The aim was to find the thickness of a film with (11-20) faces for which AlGa3As3P (R3m) has an ionisation energy of 5.12 eV, to a tolerance of 0.01 eV. Calculations were carried out with PBEsol in VASP. Runs are available at 4, 6, 7.9 and 9.9 Å and at no other settings.

The first run was performed at 7.9 Å and gave 5.17 eV.
With the value too high and only one run available, the direction was uncertain, so a second calculation was carried out at 4 Å. It gave 5.42 eV.
As the result moved the wrong way, the next point was chosen on the opposite side, at 9.9 Å, where the value was 5.12 eV.
With this value inside the tolerance, the search was concluded.